The target is a minimum direct gap of 2.34 eV, within 0.08 eV, among 14 crystals of three elements. Each candidate is calculated in turn with rev-vdW-DF2, using VASP. From earlier calculations, the volume per atom of every candidate is already known:

```json
[
  {"candidate": "MgB2H8", "structure": "P-3m1", "volume per atom (Å³)": 9.1},
  {"candidate": "Rb2PtCl6", "structure": "Fm-3m", "volume per atom (Å³)": 26.5},
  {"candidate": "Al3B5N8", "structure": "Imm2", "volume per atom (Å³)": 10.2},
  {"candidate": "GaBN2", "structure": "P-62m", "volume per atom (Å³)": 11.5},
  {"candidate": "SnBi4Te7", "structure": "P-3m1", "volume per atom (Å³)": 34.3},
  {"candidate": "Zr3Se2S4", "structure": "P3m1", "volume per atom (Å³)": 23.3},
  {"candidate": "Bi2SeO2", "structure": "R3m", "volume per atom (Å³)": 20.1},
  {"candidate": "PdSeO3", "structure": "P2_1/m", "volume per atom (Å³)": 15.1},
  {"candidate": "Ga2AsBr", "structure": "P-6m2", "volume per atom (Å³)": 31.4},
  {"candidate": "Co2I3Cl3", "structure": "Amm2", "volume per atom (Å³)": 26.7},
  {"candidate": "LiAlO2", "structure": "P4mm", "volume per atom (Å³)": 12.9},
  {"candidate": "AlB3As4", "structure": "Pmm2", "volume per atom (Å³)": 19.8},
  {"candidate": "Bi2SO2", "structure": "R3m", "volume per atom (Å³)": 19.3},
  {"candidate": "MgTiSe3", "structure": "P4mm", "volume per atom (Å³)": 28.5}
]
```

Among crystals of three elements, a larger volume per atom has mostly gone with a smaller minimum direct gap in earlier results, and the search uses this to choose. A first calculation, for Bi2SeO2, yields 1.21 eV. With the result too low, GaBN2 is chosen for its smaller volume per atom of 11.5 Å³. It returns 2.39 eV. That value meets the target of 2.34 eV, so this crystal is the one looked for.